# Controlling the volume per atom of Pt2Si3 (P6_3/mmc) by biaxial strain in the (0001) plane

Calculations with MACE-MPA-0 in MACE serve to find the biaxial strain in the (0001) plane that brings the volume per atom of Pt2Si3 (P6_3/mmc) to 15.571 Å³, to within 0.020 Å³. Calculations are available only at -2.25, -1.5, -0.75 and 0 %, so the answer must be chosen from these settings.

The search begins at 0 % with a value of 16.036 Å³. Because stretching a crystal usually gives it more volume, a value that is too high calls for a move to -1.5 %. That setting gives 15.725 Å³. A linear estimate places the target at about -2.24 %. At -2.25 %, the nearest available setting, the result is 15.575 Å³. This agrees with the target of 15.571 Å³ within the tolerance, so the search ends after three runs.